At what pressure does WMoSe2S2 (P3m1) reach a band gap of 0.65 eV, to within 0.01 eV? To find out, we run PBE+D3(BJ) calculations in GPAW 26.7.0 at several settings. The settings available for a run are 0, 0.5, 1, 1.5 and 2 GPa, and nothing in between.

Our first setting is 0 GPa, which gives 0.72 eV. With the first run at the end of the range already too high, every remaining candidate lies on one side. The workflow picks 1 GPa and obtains 0.65 eV. Since the value is within the tolerance, the workflow stops at this point.